The question is simple to state: what strain along [110] under uniaxial stress gives BaTiO3 (P4mm) a band gap of 3.168 eV, to within 0.004 eV? Calculations with HSE06 in PySCF provide the answer. For the structures themselves I relied on a prior relaxation with PBEsol. I can only run the calculation at the following settings: -2.4, -1.2, 0, +1.2 and +2.4 %.

The first run, at +2.4 %, gives 3.083 eV. Since I began at an extreme setting and the value was too low, every remaining candidate lies on one side of it. I therefore move to 0 % and obtain 3.149 eV. Fitting a straight line through the two latest runs, I estimate -0.7 %. At -1.2 %, the closest setting available, the value is 3.168 eV. The result is close enough to the target, so I end the search after three runs.